# Finding a suitable defect formation energy among germanium vacancies

This page records a search among 9 germanium vacancies for a defect formation energy of 3.44 eV (tolerance 0.30 eV). Each candidate was calculated individually with LDA as implemented in Quantum ESPRESSO 7.5. The maximum shift of a host atom of each candidate is known from earlier calculations and is listed in the table below.

| candidate | crystal structure | defect | max. shift of a host atom (Å) |
|---|---|---|---|
| Si2GeN4 | R3m | Ge vacancy (4-fold site), cell of 27 atoms | 0.2 |
| MgGePb2N4 | I-4 | Ge vacancy, cell of 31 atoms | 0.3 |
| GeO2 | P4_2/mnm | Ge vacancy, cell of 23 atoms | 0.1 |
| Nb5Ge3 | I4/mcm | Ge vacancy (10-fold site), cell of 31 atoms | 0.1 |
| Mo3Ge | Pm-3n | Ge vacancy, cell of 31 atoms | 0.1 |
| V3Ge | Pm-3n | Ge vacancy, cell of 31 atoms | 0.0 |
| Ge2SiN4 | Pm | Ge vacancy (site 3 of 4), cell of 27 atoms | 0.2 |
| SiGeSnN4 | P2_1/m | Ge vacancy, cell of 27 atoms | 0.3 |
| Ge3N4 | P6_3/m | Ge vacancy, cell of 27 atoms | 0.2 |

The selection is guided by earlier results for germanium vacancies: in these, a larger maximum shift of a host atom mostly goes with a higher defect formation energy.

1. The value obtained for the Ge vacancy in Ge2SiN4, the starting candidate, is 9.77 eV.
2. As the result exceeds the target, the search moves to a smaller maximum shift of a host atom. The next candidate, the Ge vacancy in V3Ge (0.0 Å), yields 3.43 eV.

Since the value is within the tolerance, this crystal is identified as the one sought, and no further candidates need to be examined.